**Density of ZnCdO2 (P3m1) as a function of biaxial strain in the (0001) plane**

Calculations with r2SCAN in VASP are used to find the biaxial strain in the (0001) plane at which ZnCdO2 (P3m1) attains a density of 5.990 g/cm³, to within 0.010 g/cm³. Calculations are available only at the settings 0, +1.5, +3 and +4.5 %.

A first calculation at 0 % yields 6.192 g/cm³.
It is known that stretching a crystal usually lowers its density. As the result so far is too high, the search moves to +3 %, where the value is 6.034 g/cm³.
A linear estimate from the last two results places the target near +3.8 %. The closest setting available, +4.5 %, yields 5.987 g/cm³.
This value lies within the tolerance of the target, so the search stops here.